Question: which of 13 crystals of space group Cm that contain phosphorus has a band gap of 0.97 eV, within 0.05 eV? The band gap is calculated one candidate at a time with PBE in VASP 6.6.1. The table lists the formation energy of each candidate, taken from earlier calculations.

```
candidate      formation energy (eV/atom)
Al2In3AsP4                         -0.362
Al4SbP3                            -0.462
Al2Ga3Sb3AsP                       -0.247
AlIn5P2N4                          -0.063
AlB4P5                             -0.316
Ga6In2SbAsP6                       -0.288
Ga8AsP7                            -0.410
AlGa3In2P6                         -0.376
Al8In2SbAs4P5                      -0.434
Zn2PI                              -0.204
Al8As7P                            -0.504
Al5GaP5N                           -0.566
Ga2In4As3P3                        -0.262
```

For crystals of space group Cm that contain phosphorus, earlier results link formation energy and band gap: where the formation energy is higher, the band gap is mostly smaller. This sets the order of the search.

Ga2In4As3P3 is calculated first and gives 0.00 eV. To bring the value up, Al8As7P is chosen for its lower formation energy (-0.504 eV/atom). Result: 1.48 eV. From the last two results on a straight line, the target lies at about -0.421 eV/atom in formation energy. The run on Ga8AsP7 (-0.410 eV/atom) gives 1.36 eV. Too high, so a crystal with a higher formation energy is next: AlB4P5 (formation energy -0.316 eV/atom). It gives 0.57 eV. Drawing a straight line through the last two results gives about -0.364 eV/atom for the formation energy. Of those left, Al2In3AsP4 (-0.362 eV/atom) is nearest: 1.07 eV. Outcome of the search: no match. By the guiding rule and the data, the wanted formation energy lies between -0.362 eV/atom and -0.316 eV/atom, and no untried candidate has a value between these two. Runs made: five runs. Closest value: 1.07 eV, for Al2In3AsP4.